**Finding the pressure at which CdCoB2 (Amm2) reaches a target lattice parameter a**

At which pressure does the lattice parameter a of CdCoB2 (Amm2) reach 2.9685 Å, within 0.0020 Å? Calculations with PET-MAD-S 1.6 in UPET 0.3.1 answer this. Calculations can be done at 0, 2.5, 5 and 7.5 GPa and at no other setting.

A first calculation at 7.5 GPa yields 2.9365 Å.
It is known that pressure usually shortens the lattice parameters. With the current value too low, the search continues at 2.5 GPa, which yields 2.9573 Å.
By a linear estimate from the last two runs, the target lies at about -0.2 GPa. The next run is at 0 GPa, the nearest available setting, and gives 2.9697 Å.
The result lies close enough to 2.9685 Å, so the search stops after three runs.